## Exercise: searching crystals of space group Cm for a wanted band gap

Which crystal has a band gap of 1.8 eV, within 0.1 eV? There are 11 crystals of space group Cm to choose from. We calculate the band gap for one at a time, with r2SCAN in the unnamed plane-wave code. The atomic positions and cells had already been relaxed with PBE. The mean atomic mass is known in advance for each crystal. Here are the values.

| candidate | mean atomic mass (u) |
|---|---|
| SrTaNb2C6 | 53 |
| Al3In2BN6 | 34 |
| ZrWAs2O2 | 76 |
| AlGa2In3Sb6 | 103 |
| Al2AsP | 40 |
| TaW5N6 | 99 |
| AlGa2In3As6 | 80 |
| Ga3InN4 | 48 |
| AlGa2In3P6 | 58 |
| Al2Ga3In3N8 | 45 |
| AlGa2In3N6 | 50 |

To choose, we look at earlier results for crystals of space group Cm. There, a smaller band gap mostly goes with a higher mean atomic mass.

First we calculate SrTaNb2C6. This gives 0.0 eV. The value is below the target. The next candidate should have a lower mean atomic mass. We take Al3In2BN6, whose mean atomic mass is 34 u. The result is 2.0 eV. A linear estimate from the last two results gives a mean atomic mass of about 36 u. Among the crystals left, Al2AsP is nearest, at 40 u. There we get 1.8 eV. This crystal meets the target of 1.8 eV. We stop after three runs.